### Screening crystals that contain sodium for a given band gap

The question here is which of 11 crystals that contain sodium has a band gap of 6.662 eV, within 0.300 eV. The band gap was calculated with SCAN in GPAW 26.7.0, for one candidate at a time. The crystal structures used here had been relaxed beforehand with r2SCAN.

For all candidates, the mean atomic mass is already known. The values are given in the following table.

| candidate | structure | mean atomic mass (u) |
|---|---|---|
| NaAgAs | P6_3/mmc | 68.59 |
| Na3AlF6 | Fm-3m | 20.99 |
| NaBiF4 | R-3m | 51.33 |
| NaLaHf2O6 | I-42m | 61.49 |
| Na2SrSiS4 | I-42m | 36.24 |
| Na2PtH6 | Fm-3m | 27.46 |
| Na3InF6 | Fm-3m | 29.78 |
| NaCu4Se2S2 | P3m1 | 55.47 |
| Na3ScF6 | Fm-3m | 22.79 |
| NaPF4 | R-3m | 21.66 |
| NaCuAs | P6_3/mmc | 53.82 |

For crystals that contain sodium, earlier results indicate that the band gap is mostly smaller where the mean atomic mass is higher. The choice of candidates follows this trend.

A first calculation for NaPF4 gives 3.408 eV.

The result falls short of the target, which points to a crystal with a lower mean atomic mass. For Na3AlF6, with 20.99 u, the value is 6.953 eV.

This crystal therefore meets the requirement, and no further candidates need to be calculated.